### Worked problem: a target mean nearest-neighbour distance among crystals of space group F-43m

Problem: which of 8 crystals of space group F-43m has a mean nearest-neighbour distance of 2.626 Å, within 0.040 Å? The mean nearest-neighbour distance is calculated with PBE in VASP 6.6.1, one candidate at a time.

Each candidate's mean atomic mass is listed here:

```
candidate   mean atomic mass (u)
V4AlTe8                    96.27
TiPd5                      96.66
V4AlS8                     37.48
CeCdNi4                    81.22
ZrSiO4                     30.55
V4AlSe8                    66.35
GeCO4                      24.77
SrFeRuPbO6                 54.77
```

Since earlier results for crystals of space group F-43m mostly pair a higher mean atomic mass with a larger mean nearest-neighbour distance, this trend directs the search.

The search begins with ZrSiO4, which gives 1.689 Å. To bring the value up, CeCdNi4 is taken next, since its mean atomic mass is higher (81.22 u). The result is 2.637 Å. The search therefore ends here, after two runs, with the crystal that reaches 2.626 Å.